For LaAlO3 (cubic perovskite), we want to find the biaxial strain in the (001) plane at which the volume per atom comes to 11.20 Å³, within 0.03 Å³. We answer this with calculations using r2SCAN in GPAW. It helps to know from the start that runs are possible only at -2, -1, 0, +1 and +2 % and at no setting in between.

The first run, at 0 %, gives 10.92 Å³.

The value so far is too low. We know that stretching a crystal usually gives it more volume, so the next setting should lie on the side this points to. We try +1 %, which gives 11.06 Å³.

A straight line through the last two runs reaches the target at about +2.0 %. The nearest setting available is +2 %, and it gives 11.20 Å³.

Because this is within the tolerance, the search is finished after three runs.